# Finding the pressure that gives H4C4NO (C2/c) the wanted minimum direct gap

We searched for the pressure that brings the minimum direct gap of H4C4NO (C2/c) to 2.430 eV within 0.004 eV, calculating each setting with rVV10 in the unnamed code. The available runs are restricted to 0, 1.5, 3 and 4.5 GPa, and intermediate settings were not computed.

The first run, at 0 GPa, gives 2.517 eV. With the first run at an extreme setting giving too high a value, there was only one way to go, and 3 GPa was run next, giving 2.451 eV. From a straight line through the two latest points, the target should lie at about 4.0 GPa. The closest setting, 4.5 GPa, gives 2.429 eV. That is close enough to the target, 2.430 eV, and the search stops here after three runs.